The task is to find, among 9 crystals of space group P3m1, a crystal with a density of 6.920 g/cm³ to within 0.200 g/cm³. Each candidate is calculated in turn with PBE+D3(BJ) in GPAW. The following table collects the mean atomic mass, which is known in advance for all candidates.

| candidate | mean atomic mass (u) |
|---|---|
| VSnTe4 | 113 |
| Bi3Sb3Te4Se2 | 138 |
| TiSnSe3S | 73 |
| Al3Ga5Se6S2 | 60 |
| Zr3SeS5 | 57 |
| NbBiI | 143 |
| AlGa2SbP2 | 58 |
| Ta2TeSe2S | 113 |
| PtAsBr | 117 |

Among crystals of space group P3m1, a higher mean atomic mass has mostly gone with a higher density in earlier results, which helped direct the search. We begin with PtAsBr, which gives 8.841 g/cm³. To bring the result down, we choose a crystal with a lower mean atomic mass, TiSnSe3S at 73 u, which gives 5.387 g/cm³. This is too low, so a crystal with a higher mean atomic mass comes next: VSnTe4, whose mean atomic mass is 113 u. It gives 6.848 g/cm³. The search thus ends with this crystal as the one that was sought.